**Which share of Pb replaced by Sn gives PbTe (rock salt) the wanted longitudinal speed of sound**

At which share of Pb replaced by Sn does the longitudinal speed of sound of PbTe (rock salt) reach 3.03 km/s, within 0.02 km/s? We answer this with PBE calculations in VASP. The search is limited to the settings 0, 25, 50 and 75 %.

At 50 %, the first calculation yields 3.26 km/s.

This is too high, and one run does not show which way to move, so the second run goes to 25 %. It gives 3.13 km/s.

A straight line through the two latest results meets the target near 6 %, so the next run uses 0 % and returns 3.02 km/s.

That is within the tolerance, which ends the search after three runs.